Target: a maximum zone-centre phonon frequency without LO shift of 175 cm⁻¹, within 10 cm⁻¹. Candidates: 12 crystals that contain zinc. Each is calculated in turn with PET-MAD-S 1.6+D3(BJ) in UPET.

From earlier calculations, the volume per atom is known for every candidate:

| candidate | volume per atom (Å³) |
|---|---|
| ZnHgS2 (R3m) | 22.286 |
| ZnSnPbSe4 (I-4) | 30.650 |
| ZnCu2SiSeS3 (Cm) | 18.329 |
| ZnAlBS4 (I-4) | 18.428 |
| ZnAl2Se4 (I-42m) | 23.510 |
| Zn2TeSe (P-4m2) | 25.087 |
| ZnS (wurtzite) | 19.299 |
| Zn4Hg4Te5S3 (P3m1) | 27.804 |
| MgZnTe2 (P-4m2) | 30.396 |
| ZnHg3Te4 (P-43m) | 32.954 |
| ZnCdTe2 (P-4m2) | 31.096 |
| MgZn2CdSe4 (Pm) | 24.564 |

The choice is guided by earlier results for crystals that contain zinc: where the volume per atom is larger, the maximum zone-centre phonon frequency without LO shift is mostly lower.

First: Zn2TeSe. Result: 202 cm⁻¹. Too high. Next comes Zn4Hg4Te5S3, with a larger volume per atom of 27.804 Å³. Result: 320 cm⁻¹. Zn4Hg4Te5S3 breaks the rule of thumb by moving away from the target. The volume per atom is not the only factor. The search continues from here. Since the value is too high, ZnHg3Te4 is tried next for its larger volume per atom of 32.954 Å³. It gives 174 cm⁻¹. This crystal meets the target of 175 cm⁻¹, and the search ends after three runs.